# Target mean nearest-neighbour distance of AlNi (R-3m): scan over thickness of a film with (11-20) faces

The question was at which thickness of a film with (11-20) faces the mean nearest-neighbour distance of AlNi (R-3m) would come to 2.4713 Å, with a tolerance of 0.0008 Å. Calculations with EAM in LAMMPS were used to answer it. The available settings were 4.1, 5.5, 6.8 and 8.2 Å, and no runs were made at other values.

The first run, at 5.5 Å, gave 2.4730 Å.

This came out too high, but one run alone did not show the direction, so a second run followed at 6.8 Å, giving 2.4709 Å.

This met the requirement, and no further runs were made.